This search aims to find which of 9 crystals of space group Imm2 reaches a formation energy of -2.347 eV/atom, to within 0.050 eV/atom. The calculations use PBE+U in VASP, one crystal after another.

The mean atomic mass of all candidates is already available and is shown below.

```
candidate    mean atomic mass (u)
SrMnGa4O8                    39.2
BaAl4NiO8                    30.9
GdTiFe11                     63.0
CsVInO4                      51.8
CsMnAlO4                     39.8
PrYCr2O6                     43.0
Cs2Fe2As2O7                  49.2
CsCrAlO4                     39.4
MgV4MnO8                     29.4
```

Earlier results for crystals of space group Imm2 offer a useful guide: among them, a higher mean atomic mass mostly goes with a higher formation energy. That pattern shapes the choice of which candidate to try.

The search starts with GdTiFe11, which gives -0.068 eV/atom. The value lies above the target. A lower mean atomic mass is needed, and SrMnGa4O8, with 39.2 u, gives -2.360 eV/atom. SrMnGa4O8 meets the target with -2.360 eV/atom, after two runs.